We want the pressure at which TiVSi4 (F222) has a lattice parameter c of 8.437 Å, give or take 0.004 Å. To find it we run PBE calculations with GPAW 26.7.0. We're limited here, because the only settings available for a run are 0, 1.5, 3 and 6 GPa.

We start at 0 GPa, which gives 8.476 Å. What we have so far is too high. Physics helps here: pressure usually shortens the lattice parameters. Following that, the next setting is 3 GPa, and it gives 8.436 Å. That does it: at 3 GPa we get 8.436 Å, which meets the target of 8.437 Å, after two runs.